My target is a Grüneisen parameter of 2.937 for Au (fcc), with a tolerance of 0.010. I vary the pressure and calculate each setting with PBEsol in Quantum ESPRESSO 7.5. For this question I am limited to the settings 0, 1.5, 3, 4.5 and 6 GPa, and I cannot place runs between them.

At 0 GPa I get 3.180. Since the first value, taken at one end of the available settings, was too high, the remaining candidates all lie on a single side. Next comes 3 GPa, and it gives 3.024.

The linear estimate from the last two runs is about 4.7 GPa. At 4.5 GPa, the nearest setting I can use, the result is 2.960. I kept going in the same direction, to 6 GPa, since the last step was not large enough. This gave 2.906. The search stops here without success. Between the neighbouring settings 4.5 GPa and 6 GPa, the result passes the target of 2.937, but neither of them comes within the tolerance. Of the two, 4.5 GPa is closer, giving 2.960. Linear interpolation between their results puts the target at about 5.1 GPa.